### Choosing the biaxial strain in the (0001) plane that gives MoSe2 (P6_3/mmc) a target volume per atom

The aim is to find the biaxial strain in the (0001) plane at which the volume per atom of MoSe2 (P6_3/mmc) reaches 20.185 Å³ within 0.050 Å³. Each run uses PBE+D3(BJ) in VASP 6.6.1. Only the settings -1.5, -0.75, 0, +0.75 and +1.5 % are available for calculation.

The search starts at 0 %, which gives 19.737 Å³.

The last result was too low. The relevant physical fact is that stretching a crystal usually gives it more volume. Accordingly, +0.75 % was chosen next. This run gave 19.973 Å³.

A linear estimate from the last two runs places the target near +1.42 %. The run at +1.5 %, the nearest available setting, gives 20.212 Å³.

The deviation from 20.185 Å³ is within the tolerance. In total, the search took three runs.

The table below summarizes the runs described above in their original sequence.

| strain (%) | volume per atom (Å³) |
|---|---|
| 0 | 19.737 |
| 0.75 | 19.973 |
| 1.5 | 20.212 |